Finding the strain along [0001] under uniaxial stress at which GeTe (R3m) reaches the wanted mean nearest-neighbour distance

To see where the mean nearest-neighbour distance of GeTe (R3m) comes to 2.8189 Å within 0.0007 Å, I varied the strain along [0001] under uniaxial stress and calculated each case with PET-MAD-S 1.6 in UPET 0.3.1. I can't choose the setting freely. The runs can be done at 0, +1.2, +2.4 and +3.6 % and at no other values.

Starting at 0 %, I got a value of 2.8277 Å. The value from my first run was too high, and that run had used the last setting available in that direction. That left one side only, so I tried +1.2 % and got 2.8228 Å. A straight line through the last two runs reaches the target at about +2.2 %. The nearest setting I could use was +2.4 %, and it gave 2.8187 Å. This is close enough to 2.8189 Å, and the search ended with that run.